For ZnO (wurtzite), the biaxial strain in the (0001) plane is sought at which a phonon-limited electron mobility at 300 K of 289.91 cm²/(V s) is obtained, with a tolerance of 3.00 cm²/(V s). All runs were carried out with PBEsol in Quantum ESPRESSO 7.5. The mobility also draws on other calculations: HSE06 bands from VASP, and GGA electron–phonon couplings from Quantum ESPRESSO. Only the settings 0, +1.5, +3 and +4.5 % could be sampled in the runs.

The search is started at 0 %, which yields 313.15 cm²/(V s).
Since the value at the extreme setting used first was too high, the search was continued on the only remaining side, with +3 %. A value of 288.43 cm²/(V s) was obtained.
Since the deviation from 289.91 cm²/(V s) is within the tolerance, this setting was accepted and the search was terminated after two runs.